At which biaxial strain in the (001) plane does the density of HfGe2SnO8 (Cmm2) reach 7.057 g/cm³, within 0.010 g/cm³? Calculations with PBEsol in VASP answer this. Calculations are available only at the following settings: 0, +0.75, +1.5 and +2.25 %.

The search begins at +0.75 %, with a result of 7.207 g/cm³. So far the result is too high. It is known that stretching a crystal usually lowers its density. The search therefore continues with +2.25 % and obtains 7.058 g/cm³. This lies within the tolerance of the target, so the search ends after two runs.